# The in-plane stress of ScInO3 (R3c) as a function of biaxial strain in the (10-10) plane, and where it hits the target

Target: an in-plane stress of -2.2 GPa for ScInO3 (R3c), with a tolerance of 0.4 GPa. The setting to vary is the biaxial strain in the (10-10) plane, and the calculations use PBEsol in VASP 6.6.1. The settings available for the runs are -1.5, -0.75, +0.75 and +1.5 %, and no others.

At +0.75 %, the first result is 1.9 GPa.

Our value is too high, and more stretching needs more tensile stress. The search therefore moves to -0.75 %, where we get -1.9 GPa.

That is within the tolerance, and the search ends after two runs.